This search seeks the biaxial strain in its plane for which the ionisation energy of GeSn2Se6 (single layer) equals 5.830 eV within 0.010 eV. All runs are PBEsol calculations in GPAW. Only the settings -1, -0.5, 0, +0.5 and +1 % are available for calculation.

At +1 %, the first run yields 5.881 eV.
At the starting setting, which lies at one end of the range, the value came out too high. All remaining candidates lie on one side of this setting. Of these, +0.5 % was run next. Its result is 5.832 eV.
The deviation from 5.830 eV is within the tolerance. In total, the search took two runs.